Which of 9 crystals that contain aluminium has a band gap of 1.9 eV, within 0.1 eV? We calculate the band gap candidate by candidate with G0W0@LDA in ABINIT. We take the crystal structures as relaxed with LDA and do not relax them again.

The mean atomic mass is already known for every candidate. The table lists it:

| candidate | mean atomic mass (u) |
|---|---|
| ScAlN2 (P4/mmm) | 24.99 |
| AlAs (wurtzite) | 50.95 |
| Al2InAs3 (P3m1) | 65.59 |
| Al2InSb3 (P3m1) | 89.01 |
| YScAlN3 (P3m1) | 33.81 |
| Al2InP3 (P3m1) | 43.62 |
| GaAlSb2 (P3m1) | 85.06 |
| AlP (zinc blende) | 28.98 |
| Al2AsP (P3m1) | 39.96 |

Among crystals that contain aluminium, a higher mean atomic mass has mostly gone together with a smaller band gap in earlier results, and the search makes use of this.

For Al2InAs3, the first candidate, we obtain a band gap of 1.4 eV. To raise the result, we pick Al2InP3, whose mean atomic mass is lower at 43.62 u. The calculation gives 1.9 eV. The value meets the target of 1.9 eV within the tolerance, so this crystal is the one we want.